The minimum direct gap should be 0.72 eV, within 0.07 eV. Candidates: 16 crystals that contain phosphorus, calculated in turn with PBE in GPAW. Candidates with their known mean atomic mass:

```
candidate	mean atomic mass (u)
AlGaSbP (Pmm2)	62.36
Al4As3P (I-42m)	45.46
Na3PH6O7 (R3)	12.82
K2Pb2SbP (P3m1)	107.55
Al2Ga2As3P (P-4m2)	56.14
AlGaIn2P4 (Pm)	56.28
AlGa2InP4 (Cm)	50.64
Zr2Co2SbP (R3m)	75.51
CaCd2P2 (P-3m1)	65.37
AlIn3P4 (P-4m2)	61.92
MgSiP2 (Pna2_1)	28.58
Ba2Al4AsP3 (P2_1)	55.04
Ti2AlPd2P (R3m)	61.09
AlInP2 (P3m1)	50.94
BaSrMg4P4 (P-3m1)	44.61
PBrF4 (P4/nmm)	31.14
```

In earlier results for crystals that contain phosphorus, mean atomic mass and minimum direct gap mostly move in opposite directions: a higher mean atomic mass goes with a smaller minimum direct gap. The next candidate is chosen on that basis. The search starts at BaSrMg4P4, which gives a minimum direct gap of 1.66 eV. The result is too high. Moving to a higher mean atomic mass, AlGaSbP at 62.36 u gives 0.39 eV. A straight line through the last two results puts the target at a mean atomic mass of about 57.75 u. Nearest remaining: AlGaIn2P4 (56.28 u), which gives 1.07 eV. From the last two results on a straight line, the target lies at about 59.41 u in mean atomic mass. The run on Ti2AlPd2P (61.09 u) gives 0.58 eV. After four runs, no crystal was found. The search rule and the results point to a mean atomic mass from 56.28 u to 61.09 u. No remaining candidate lies in that window. Closest so far: Ti2AlPd2P, with 0.58 eV.